We want the thickness of a hydrogen-capped film with (001) faces at which Si (diamond) has a band gap of 0.77 eV, to within 0.05 eV. The runs below use PBEsol in VASP. Only the settings 5.4, 10.9, 16.3 and 21.7 Å can be used here, so any value in between has to be judged from these runs.

A first calculation at 5.4 Å returns 1.90 eV. Starting from an extreme setting, the first result was too high. Settings on that side are exhausted by definition, so we move inward to 16.3 Å. The result there is 0.80 eV. This falls inside the tolerance, so no further runs are needed. In total the search took two runs.